## Searching crystals that contain ruthenium for a wanted density

Let's search 13 crystals that contain ruthenium for one whose density comes to 12.22 g/cm³, within 0.40 g/cm³, calculating one candidate at a time with RPBE in the unnamed code.

Here is the mean atomic mass of each candidate, which is already known:

```
candidate,mean atomic mass (u)
Al2NiRu (P4/mmm),53.43
NiRuSi4 (P4/mmm),45.35
PtRu11 (Pmm2),108.90
RhRu11 (Pmm2),101.22
Ti2NiRu (P4/mmm),63.87
RuSi2 (fluorite),52.41
Ni2Ir3Ru (P3m1),132.52
NiAg2Ru (P4/mmm),93.88
NiRu3Si8 (Pm-3m),48.88
Ni3RuSi8 (Pm-3m),41.82
NiPt2Ru (P4/mmm),137.48
NiRu11 (Pmm2),97.54
IrRu11 (Pmm2),108.67
```

So for crystals that contain ruthenium, earlier results say the mean atomic mass and the density mostly rise together. A higher mean atomic mass tends to mean a higher density, and we pick on that basis. We start with NiRu11, whose density comes out as 11.75 g/cm³. The result lies below the target. The next candidate therefore has a higher mean atomic mass, namely RhRu11 at 101.22 u, and gives 12.02 g/cm³. Here we have it: this crystal is the one we wanted.